The question was which of 13 crystals that contain gallium had a maximum zone-centre phonon frequency without LO shift of 436 cm⁻¹, within 20 cm⁻¹. It was answered by PET-OMAD-S calculations in UPET, one candidate after another.

The following table lists the mean atomic mass of each candidate, which was known before any calculation.

```
candidate	structure	mean atomic mass (u)
VGaC2	Cm	36.17
Ga2In3As4P	Imm2	81.46
Al2Ga5As4P3	R3m	56.80
TaGaNi2	Heusler	92.01
Al2Ga3Sb4As	Imm2	82.51
AlGa2In3N6	P3m1	49.58
GaIn2AsP2	Imm2	72.71
GaSb	P4/mmm	95.74
Ga2AsP	P3m1	61.34
Ga3AsPN	Imm2	54.85
Al4GaIn2Sb7	Imm2	89.97
Ga3Sb2As	I-4m2	87.94
Sc4GaN5	C2/m	31.96
```

Earlier results for crystals that contain gallium showed that those with a higher mean atomic mass mostly had a lower maximum zone-centre phonon frequency without LO shift. This guided the choice of candidates.

1. The search began with Al2Ga3Sb4As, whose maximum zone-centre phonon frequency without LO shift came out as 336 cm⁻¹.
2. Being too low, this pointed to a crystal with a lower mean atomic mass. The choice was GaIn2AsP2, with 72.71 u, and it gave 328 cm⁻¹.
3. For GaIn2AsP2, the value moved the wrong way despite the rule of thumb, which showed that the mean atomic mass was not the only factor. The search was continued. Since the value was too low, Ga2AsP was calculated next, as its mean atomic mass of 61.34 u was lower. The result was 336 cm⁻¹.
4. Since the value was too low, AlGa2In3N6 was calculated next, as its mean atomic mass of 49.58 u was lower. The result was 731 cm⁻¹.
5. A straight line through the last two results put the target at a mean atomic mass of about 58.36 u. Of the crystals left, Al2Ga5As4P3 came nearest (56.80 u), and it gave 430 cm⁻¹.

The value was within the tolerance, so this crystal was taken as the result of the search.